Runs with r2SCAN in VASP determine the biaxial strain in the (0001) plane at which TaAgN2 (R-3m) has a density of 9.911 g/cm³, within 0.020 g/cm³. Runs are possible at -1, 0, +1 and +2 % only.

At 0 %, the first calculation gives 9.764 g/cm³.

The value so far is too low. Since stretching a crystal usually lowers its density, the search moves to -1 %, which gives 9.917 g/cm³.

This lies within the tolerance, so the search stops here.

Interpolation between the runs places exactly 9.911 g/cm³ at about -0.96 %.